The aim is to identify, among 16 films with (11-20) faces, one whose ionisation energy equals 5.49 eV within 0.10 eV. Each candidate is calculated separately in SIESTA using PBEsol. The calculations start from structures that had already been relaxed at the PBE level. For each candidate, the band gap is available from earlier work and appears in the table below.

| candidate | crystal structure | film | band gap (eV) |
|---|---|---|---|
| Ge(11-20) | R-3 | 7.5 Å, H-capped | 1.013 |
| Ge2Sn(11-20) | P3m1 | 4.3 Å, H-capped | 1.615 |
| AlGa2As3(11-20) | P3m1 | 4.1 Å | 1.772 |
| CdHgAsI(11-20) | R3m | 9.2 Å | 1.292 |
| CdS(11-20) | wurtzite | 4.2 Å | 2.577 |
| YAl2InN4(11-20) | P3m1 | 8.5 Å | 1.375 |
| LiBC(11-20) | P6_3/mmc | 6.9 Å | 1.031 |
| RbLuSO(11-20) | R3m | 5.5 Å | 2.070 |
| Ba2AgAuBi2(11-20) | P-6m2 | 5.0 Å | 0.917 |
| Li2TaNbO6(11-20) | R-3 | 7.8 Å | 2.594 |
| Mg4TeSe3(11-20) | R3m | 6.5 Å | 2.392 |
| ZnCdSeS(11-20) | P3m1 | 4.1 Å | 2.803 |
| AlIn2Sb2As(11-20) | P3m1 | 9.0 Å | 0.961 |
| HgSnPN(11-20) | P3m1 | 7.9 Å | 0.708 |
| AlGaAsN(11-20) | P3m1 | 3.6 Å | 2.244 |
| YAlO3(11-20) | R-3c | 8.0 Å | 3.876 |

For films with (11-20) faces, previous results show a tendency for the ionisation energy to be higher where the band gap is larger. This is used to guide the search.

For the first candidate, CdHgAsI(11-20), the calculation yields 5.29 eV. With the value too low, YAl2InN4(11-20) is chosen next for its larger band gap of 1.375 eV. The calculation returns 4.30 eV. The calculation for YAl2InN4(11-20) does not follow the rule of thumb, as the result moves away from the target. Other factors besides the band gap therefore play a part, and further candidates are examined. With the value too low, Mg4TeSe3(11-20) is chosen next for its larger band gap of 2.392 eV. The calculation returns 5.55 eV. The deviation from the target is within the tolerance, which identifies this crystal as the one sought.